## Screening of crystals of two elements for a target value of density

The aim is to identify which of 12 crystals of two elements has a density of 12.88 g/cm³, within 0.50 g/cm³. The density is calculated for one candidate at a time with PBEsol+D3(BJ)+ATM in GPAW.

The table below lists the candidates together with their mean atomic mass, which is available beforehand.

| candidate | structure | mean atomic mass (u) |
|---|---|---|
| HfB2 | P6/mmm | 66.70 |
| HfN | NiAs type | 96.25 |
| BP | zinc blende | 20.89 |
| Mg5Ge | F-43m | 32.36 |
| HfC | NiAs type | 95.25 |
| TiB2 | P6/mmm | 23.16 |
| AlAu | CsCl type | 111.98 |
| LiCl | rock salt | 21.20 |
| AlNi | CsCl type | 42.84 |
| CuPd | Cmmm | 84.98 |
| CuO | Cccm | 39.77 |
| TiPt3 | Cu3Au type | 158.28 |

The choice of candidates is guided by earlier results for crystals of two elements, in which a higher mean atomic mass mostly goes with a higher density. Starting with AlNi, a value of 6.19 g/cm³ was obtained. To bring the value up, the next pick had a higher mean atomic mass. It was HfN, whose mean atomic mass was 96.25 u, and the result was 14.21 g/cm³. Joining the last two results by a straight line, the target corresponds to a mean atomic mass of approximately 87.39 u. The calculation for CuPd, the nearest remaining candidate at 84.98 u, gave 10.86 g/cm³. A straight line through the last two results put the target at a mean atomic mass of about 91.78 u. Of the remaining candidates, HfC came nearest (95.25 u) and gave 13.10 g/cm³. The value falls within the tolerance, so the search was stopped at this crystal.